The question was at which pressure the density of LaCu2 (P6/mmm) came to 7.161 g/cm³, within 0.020 g/cm³. This was answered by PBE calculations in VASP 6.6.1. Runs were possible only at 0, 1, 2 and 3 GPa.

Started at 2 GPa. Result: 7.227 g/cm³.

The value so far was too high. Since pressure raises the density, the next run used 0 GPa, on the side this pointed to, and gave 7.018 g/cm³.

A linear estimate placed the target at about 1.4 GPa. The run was made at 1 GPa instead, as the nearest possible setting, and gave 7.125 g/cm³.

Neither 1 GPa nor 2 GPa gave a result within the tolerance, although the target of 7.161 g/cm³ fell between them and no setting lay between the two. The nearest result was 7.125 g/cm³, from 1 GPa. Interpolating linearly between them gave an estimate of about 1.4 GPa.